## Finding the strain along [100] under uniaxial stress that gives CaMnSeS (Cm) a wanted band gap

Question: at what strain along [100] under uniaxial stress is the band gap of CaMnSeS (Cm) equal to 0.552 eV, within 0.004 eV? Method: AM05 calculations with VASP. Before these calculations, the structures had been relaxed with a different method, PBEsol. The choice is limited to -1.6, -0.8, 0, +0.8 and +1.6 %, the only settings at which runs can be made.

The search begins at 0 %, which gives 0.531 eV. The result lies below the target. A second run at +1.6 % shows which way to go: it gives 0.487 eV. A straight line through the last two runs reaches the target at about −0.76 %. The nearest available setting is −0.8 %, which gives 0.552 eV. The result is within the tolerance, so no more runs are needed. The search took three runs.

All runs described so far are collected in the following table in the order of calculation.

| strain (%) | band gap (eV) |
|---|---|
| 0 | 0.531 |
| 1.6 | 0.487 |
| −0.8 | 0.552 |